The task was to set the thickness of a film with (110) faces so that LiCl (rock salt) had a surface energy of 0.378 J/m², within 0.005 J/m². Calculations with r2SCAN in VASP answered it. The available settings were 3.6, 7.2, 10.7 and 14.3 Å. No others could be used.

The search began at 14.3 Å, which gave 0.397 J/m².

The first run had used the setting at one end of the range. Its result was too high. Only settings on one side were left. The next was 7.2 Å. It gave 0.375 J/m². This was within the tolerance. The search stopped.